I want to find, among 8 crystals of space group P4/mmm, one with a volume per atom of 32.33 Å³, within 0.70 Å³. I compute the candidates one after another with PBE in VASP.

The table lists the known mean atomic mass of each candidate.

```
candidate  mean atomic mass (u)
CuP                        47.3
NbSe2I                     94.4
MoTe5                     122.3
Hf2WS2                    121.0
Ga2Cu                      67.7
MoSi7                      36.6
Zn2CdSeS2                  64.4
Ba3Mo                     127.0
```

Among crystals of space group P4/mmm, a higher mean atomic mass has mostly gone with a larger volume per atom in earlier results. I let this guide my choice.

1. My first calculation is for Zn2CdSeS2. It gives 23.63 Å³.
2. Since the result falls short of the target, I choose Hf2WS2, with a higher mean atomic mass of 121.0 u. It yields 23.47 Å³.
3. With Hf2WS2, the value moved away from the target. This shows that the mean atomic mass is not the only thing that counts. I continue. With the result below the target, I go to a higher mean atomic mass and calculate Ba3Mo (127.0 u). It gives 39.17 Å³.
4. I estimate with a straight line through the last two results that the target lies at a mean atomic mass of about 124.4 u. The nearest remaining candidate, MoTe5 (122.3 u), gives 32.81 Å³.

With this crystal the target is met, and I end the search after four runs.